A crystal with a volume per atom of 28.5 Å³, within 0.4 Å³, is sought among 12 crystals of space group Cm that contain selenium. One candidate at a time is calculated with MACE-MPA-0+D3(BJ) in MACE.

The mean atomic mass of each candidate is already known and is listed below.

| candidate | mean atomic mass (u) |
|---|---|
| Mo3Te2Se3S | 90.22 |
| Mo4SeS7 | 57.27 |
| WMoSe3S | 91.46 |
| W2MoSeS5 | 78.10 |
| Al6Se5S | 49.07 |
| MoSeS | 68.99 |
| Cd4HgSe5 | 104.51 |
| ZrHf3Se2S6 | 81.42 |
| Hf4Se5S3 | 100.42 |
| HfSnSe2S2 | 86.54 |
| WMoSe4 | 99.28 |
| WMo2Se3S3 | 78.76 |

We rely on a trend found in earlier results for crystals of space group Cm that contain selenium. A higher mean atomic mass there mostly comes with a larger volume per atom. This trend informs which candidate to try.

For WMoSe3S, the first candidate, the volume per atom is 19.7 Å³.

The result is below the target. A higher mean atomic mass is chosen next: Hf4Se5S3, with 100.42 u, which gives 23.0 Å³.

The value lies below the target. The next choice is Cd4HgSe5, with a higher mean atomic mass of 104.51 u. It gives 29.1 Å³.

By the search rule and the results so far, the wanted crystal should have a mean atomic mass from 100.42 u to 104.51 u. Among the untried candidates, none has a mean atomic mass in this range. The search therefore ends here. The closest result is 29.1 Å³, obtained for Cd4HgSe5.